### Finding the share of Sc replaced by Al that gives ScN (rock salt) a chosen maximum zone-centre vibration frequency

This section looks for the share of Sc replaced by Al that gives ScN (rock salt) a maximum zone-centre vibration frequency of 713.0 cm⁻¹, allowing a tolerance of 4.0 cm⁻¹. The calculations were carried out with PET-OMAD-S in UPET 0.3.1. In practice, runs were possible at the following settings and no others: 0, 50, 75 and 100 %.

A first run was made at 100 %, and the result is 724.9 cm⁻¹. The first run used the setting at one end of the available range, and the value it gave was too high. This meant that only the settings on one side of it were left to try, so the next run used 75 %, which gave 715.0 cm⁻¹. This lies close enough to the target of 713.0 cm⁻¹, and the search was therefore stopped after two runs.